Finding the biaxial strain in the (010) plane at which La2AlGa3Ni2 (Amm2) reaches a target density

Calculations with PBEsol in VASP 6.6.1 are used to locate the biaxial strain in the (010) plane at which La2AlGa3Ni2 (Amm2) has a density of 7.047 g/cm³, within 0.030 g/cm³. Calculations are available only at -3, -1.5, 0, +1.5 and +3 %.

The search starts at +1.5 %, where the result is 6.618 g/cm³. It is known that stretching a crystal usually lowers its density. Given a result that is too low, the search continued with 0 %, which gave 6.759 g/cm³.

From a linear estimate through the last two points, the target lies at about -3.1 %. The next run therefore uses -3 % and gives 7.057 g/cm³. With this result inside the tolerance, the search is complete.